# Finding the crystal among films with (010) faces that contain antimony with the wanted band gap

The aim here is to find, among 12 films with (010) faces that contain antimony, one with a band gap of 0.516 eV to within 0.070 eV. Each candidate gets its own PBEsol calculation in VASP 6.6.1, one after the other.

We already have the mean nearest-neighbour distance for all candidates from earlier work, as follows.

| candidate | crystal structure | film | mean nearest-neighbour distance (Å) |
|---|---|---|---|
| Li2NbSbO6(010) | Amm2 | 6.6 Å | 1.8783 |
| Tl2BiSbSe4(010) | C2/m | 10.5 Å | 2.8740 |
| AlIn2SbAs2(010) | Imm2 | 8.6 Å | 2.5942 |
| BaSbBr(010) | Fdd2 | 10.2 Å | 2.9759 |
| Al2GaInSb2P2(010) | Cm | 8.3 Å | 2.4487 |
| Al4SbAs2P(010) | Cm | 8.1 Å | 2.4237 |
| In3SbAsP(010) | Cm | 8.7 Å | 2.5948 |
| Al5SbAs3P(010) | Cm | 4.1 Å | 2.3874 |
| Sb2Te3(010) | Immm | 6.3 Å | 2.8464 |
| InAlSb2(010) | Cm | 5.6 Å | 2.8933 |
| CoSbS(010) | Pmn2_1 | 9.7 Å | 2.2662 |
| Bi3SbTe3S3(010) | Cm | 6.3 Å | 2.6514 |

Among films with (010) faces that contain antimony, a larger mean nearest-neighbour distance has mostly gone with a smaller band gap in earlier results, so that is our guide here.

Starting with Tl2BiSbSe4(010), we get a band gap of 0.000 eV. The value is too low, so we went for In3SbAsP(010), which has a smaller mean nearest-neighbour distance of 2.5948 Å. It gives 0.972 eV. A linear estimate from the last two results points to a mean nearest-neighbour distance near 2.7258 Å. The nearest remaining candidate is Bi3SbTe3S3(010) (2.6514 Å), which gives 0.836 eV. The result is above the target, so the next pick has a larger mean nearest-neighbour distance. That is Sb2Te3(010), with 2.8464 Å, and it gives 0.000 eV. Here is where things stand: no remaining candidate has a mean nearest-neighbour distance between 2.6514 Å and 2.8464 Å, which is the window the results and the search rule point to. The nearest value we found was 0.836 eV, for Bi3SbTe3S3(010). That closes the search.